### Search over pressure for a given lattice parameter c in MgZnO2 (R3m)

At which pressure does the lattice parameter c of MgZnO2 (R3m) reach 30.949 Å, within 0.030 Å? This is answered with PBEsol calculations in VASP 6.6.1. The accessible settings are limited to 0, 2, 4, 6 and 8 GPa, and no intermediate values can be run.

The search starts at 4 GPa, which gives 31.215 Å. It is known that pressure usually shortens the lattice parameters. With the current value too high, the search moves to 6 GPa, and the run returns 31.075 Å.

Drawing a straight line through the last two results points to about 7.8 GPa. At 8 GPa, the nearest setting available, the result is 30.943 Å. The search is complete, since this value is within the tolerance.